For Ni (fcc), the strain along [111] under uniaxial stress is varied until the uniaxial stress equals 2.596 GPa within 0.500 GPa. All runs use MACE-MPA-0 in MACE. Calculations are possible at -1.5, -0.75, +0.75 and +1.5 % and at no other setting.

First, −1.5 % is tried, giving −5.204 GPa. The value so far is too low. Since more stretching needs more tensile stress, −0.75 % was run next. It gave −2.565 GPa. A linear estimate from the last two runs puts the target near +0.72 %. The closest setting available is +0.75 %, which gives 2.484 GPa. This is within the tolerance of the target, and the search ends.

All runs described above are listed below in the order in which they were made.

| strain (%) | uniaxial stress (GPa) |
|---|---|
| −1.5 | −5.204 |
| −0.75 | −2.565 |
| 0.75 | 2.484 |